This study addressed the strain along [001] under uniaxial stress required for a density of 6.572 g/cm³ in SiGe3Pb2 (Cm), within 0.004 g/cm³. The density was calculated with PBEsol using GPAW 26.7.0. Only the settings 0, +1.2, +2.4 and +3.6 % were available for the calculations.

The first run, at 0 %, gave 6.596 g/cm³. The next step followed from the fact that stretching a crystal usually lowers its density. Given that the value so far was too high, +1.2 % was evaluated and produced 6.569 g/cm³.

This value fell within the tolerance, so the search was concluded after two runs. Interpolating between the runs gave about +1.07 % as the setting for exactly 6.572 g/cm³.